The aim is to establish, by MACE-MPA-0 calculations in MACE, the biaxial strain in the (100) plane at which the volume per atom of Ta2NbMoC4 (C2/m) equals 10.95 Å³ to within 0.02 Å³. For this study, calculations are possible at -1.5, -0.75, 0, +0.75 and +1.5 % and at no other setting.

The first run, at 0 %, gives 11.14 Å³.

Because stretching a crystal usually gives it more volume, a value that is too high points towards -1.5 %. That setting is run next and yields 10.96 Å³. That is close enough to the target, and the search stops at this point.